Take 13 crystals of space group P3m1. We look for a band gap of 0.997 eV, with a tolerance of 0.080 eV. We calculate one crystal after another with B3PW91 in PySCF. Before these calculations, the crystal structures had been relaxed. The method for that was PBEsol.

Each candidate comes with a known mean atomic mass. The table shows these values.

```
candidate  mean atomic mass (u)
SiGe3                      61.5
GaInN2                     53.1
B2PN                       16.7
AlGaIn2P4                  56.3
ZnCdTeSe                   96.1
Al2InP3                    43.6
Hg2SeS                    128.1
HgPbSe2                   141.4
Al2InAs3                   65.6
Cd2TeSe                   107.8
Hg2TeSe                   151.9
Zn2TeSe                    84.3
GaIn2P3                    65.4
```

Earlier results give us a hint for crystals of space group P3m1. Those with a higher mean atomic mass mostly have a smaller band gap. We let this guide the choice.

The search begins with Hg2TeSe. Its band gap is 0.000 eV.

Too low. We move to ZnCdTeSe, whose mean atomic mass is lower at 96.1 u. That gives 0.960 eV.

That result falls inside the tolerance. The search ends here with this crystal, after two runs.